The question is at which thickness of a film with (001) faces the band gap of SiGeN2O (P2_1) comes to 4.267 eV to within 0.010 eV. It is answered by calculations with HSE06@PBE in GPAW. No relaxation was performed at this stage. The structures had already been relaxed with PBEsol. The protocol allows calculations at 4.8, 9.6, 14.4 and 19.3 Å and at no intermediate or further settings.

At 14.4 Å the first result is 4.230 eV. Below target, direction unknown. Second run at 4.8 Å: 3.878 eV. The step went the wrong way, so the next run is at 19.3 Å, on the other side. It gives 4.264 eV. With 4.264 eV, the run at 19.3 Å satisfies the target, so the search stops here after three runs.

All calculations performed are summarised in the following table, in chronological order.

| thickness (Å) | band gap (eV) |
|---|---|
| 14.4 | 4.230 |
| 4.8 | 3.878 |
| 19.3 | 4.264 |